Question: which of 10 crystals of four elements has a mean nearest-neighbour distance of 2.3199 Å, within 0.0200 Å? The mean nearest-neighbour distance is calculated for one candidate at a time, with PBE in the unnamed code. Candidates with their known mean atomic mass:

<table>
<tr><th>candidate</th><th>structure</th><th>mean atomic mass (u)</th></tr>
<tr><td>HfPbSO2</td><td>P4/mmm</td><td>90</td></tr>
<tr><td>ZrSi3Ge2C2</td><td>P3m1</td><td>43</td></tr>
<tr><td>ZrZnAgC2</td><td>I-4m2</td><td>58</td></tr>
<tr><td>V3Ga2Fe3N2</td><td>P-4m2</td><td>49</td></tr>
<tr><td>Ta4InTe4Se4</td><td>F-43m</td><td>128</td></tr>
<tr><td>Mn2Bi2Se2O3</td><td>I4/mmm</td><td>82</td></tr>
<tr><td>ZrHfTi2O8</td><td>P2</td><td>41</td></tr>
<tr><td>Ca2ZrHfO6</td><td>I4/m</td><td>45</td></tr>
<tr><td>LaTa2AlS8</td><td>Cm</td><td>65</td></tr>
<tr><td>Zr2HfSiO8</td><td>Amm2</td><td>43</td></tr>
</table>

Earlier results for crystals of four elements show that those with a higher mean atomic mass mostly have a larger mean nearest-neighbour distance. This guides the choice. Beginning with HfPbSO2 gives 2.3468 Å. The result is above target. Next comes Mn2Bi2Se2O3, whose mean atomic mass is lower at 82 u, and it gives 2.3332 Å. It meets the target of 2.3199 Å. This is the crystal sought.